To find a crystal among 9 films with (010) faces with an ionisation energy of 6.89 eV, within 0.09 eV, the candidates were calculated one by one with HSEsol, using VASP. Before these calculations, the structures had been relaxed using r2SCAN. Before the search, the band gap of every candidate was available from earlier work, and these values were tabulated as follows.

| candidate | crystal structure | film | band gap (eV) |
|---|---|---|---|
| MgV2O6(010) | C2/m | 5.2 Å | 4.118 |
| Ga2In2SbAs3(010) | Cm | 4.2 Å | 2.099 |
| ZnHg2Te3(010) | Imm2 | 6.9 Å | 1.669 |
| Li2TiO3(010) | C2/c | 12.8 Å | 3.373 |
| Sc5GaN6(010) | C2/m | 4.7 Å | 0.379 |
| Cu2GeS3(010) | Cc | 5.6 Å | 0.716 |
| Zn5TeSeS3(010) | Imm2 | 7.9 Å | 2.413 |
| Cd2Pb3Se5(010) | C2/m | 12.0 Å | 1.637 |
| BaAg2SnS4(010) | I222 | 10.7 Å | 2.196 |

Among films with (010) faces, earlier results had shown that a larger band gap was mostly accompanied by a higher ionisation energy. I used this to choose the next candidate.

1. First, Cd2Pb3Se5(010) was calculated, with a result of 5.17 eV.
2. The value fell short of the target, and Li2TiO3(010), whose band gap of 3.373 eV was larger, was calculated next. It gave 7.41 eV.
3. The result was too high. A candidate with a smaller band gap was therefore chosen, Zn5TeSeS3(010) at 2.413 eV, and it gave 5.76 eV.

No candidate was found to meet the requirement. From the computed values and the search rule, the band gap of the wanted crystal was expected to lie between 2.413 eV and 3.373 eV. None of the candidates not yet calculated fell there. The best result remained 7.41 eV, obtained for Li2TiO3(010), after three runs in total.